# Ga4Sb3As (Cm): finding the biaxial strain in the (001) plane that gives the wanted volume per atom

Here the goal is a volume per atom of 28.76 Å³ for Ga4Sb3As (Cm), within 0.06 Å³, and the setting to vary is biaxial strain in the (001) plane. All runs use BLYP+D3 in SIESTA. The available runs are at -1, 0, +1 and +2 %, and computing at any other setting was not possible.

Starting at 0 %, the result is 29.18 Å³.

Given that stretching a crystal usually gives it more volume and that the result is too high, -1 % is next. That run returned 28.79 Å³.

That is within tolerance of the target, so the search stops here.